Goal: a transverse strain of -0.509 % for LiMnPO4 (Pnma), within 0.060 %, by tuning the strain along [001] under uniaxial stress. Calculations: PET-OMat-S in UPET. For this, I am restricted to runs at -3, -1.5, +1.5 and +3 %.

I started at +3 % and got -0.652 %. So far the result is too low. I know that a crystal that is stretched in one direction usually shrinks across it, so the next setting to try was -1.5 %. It gave 0.354 %.

Target bracketed by -1.5 % and +3 %. Next run at +1.5 %, in between: -0.330 %. The search ends here. -0.509 % lies between what +1.5 % and +3 % give, and there is nothing available between them. Both results are outside tolerance. Closest: +3 %, -0.652 %. Linear estimate for the target: about +2.3 %.